## MoSiC (I4mm): solving for the biaxial strain in the (001) plane at a wanted in-plane stress

The aim is the biaxial strain in the (001) plane at which MoSiC (I4mm) has an in-plane stress of -6.322 GPa (tolerance 0.600 GPa). Runs were done with PBEsol in the unnamed code. Only -1.6, -0.8, +0.8 and +1.6 % can be run, and nothing in between.

At -0.8 % the result is -3.139 GPa. The value so far is too high. Since more stretching needs more tensile stress, the next setting to try is -1.6 %, which gives -6.315 GPa. The target was -6.322 GPa, and this result is within the tolerance, which ends the search.